Which of 12 crystals of the CsCl type has a maximum zone-centre phonon frequency without LO shift of 296.84 cm⁻¹, within 6.00 cm⁻¹? We calculate the maximum zone-centre phonon frequency without LO shift one candidate at a time with r2SCAN in the unnamed plane-wave code.

The bulk modulus of each candidate is known from earlier calculations, as listed below.

| candidate | bulk modulus (GPa) |
|---|---|
| TaMo | 241.1 |
| MnAu | 121.9 |
| TiRu | 230.2 |
| ScRu | 151.3 |
| CuPd | 172.9 |
| FeCo | 197.0 |
| GaRu | 226.2 |
| YRh | 117.0 |
| LaZn | 48.8 |
| AlRu | 221.7 |
| ZnAu | 135.7 |
| AlIr | 251.9 |

Guided by earlier results, in which crystals of the CsCl type with a higher bulk modulus mostly show a higher maximum zone-centre phonon frequency without LO shift, the search proceeds accordingly.

The calculation begins with YRh and yields 144.16 cm⁻¹. Since the value lies below the target, we turn to AlIr, whose bulk modulus is higher at 251.9 GPa. It gives 294.46 cm⁻¹. With this result, the crystal matching 296.84 cm⁻¹ is found.